### Strain along [0001] under uniaxial stress as a route to a target density in Li3ZnSn (R3m)

The question here is the strain along [0001] under uniaxial stress at which Li3ZnSn (R3m) attains a density of 3.866 g/cm³, within 0.006 g/cm³, and it is answered by calculations with PBE in Quantum ESPRESSO. Runs could be performed at 0, +1.2, +2.4 and +3.6 % and at no other settings.

A first calculation at 0 % gives 3.993 g/cm³. Here the value was too high, and stretching a crystal usually lowers its density. The next setting chosen on that basis was +1.2 %, giving 3.951 g/cm³. The last two runs, joined by a straight line, point to about +3.6 %. The closest available setting, +3.6 %, gives 3.869 g/cm³. Since this is within the tolerance of the target value, the search was complete after three runs.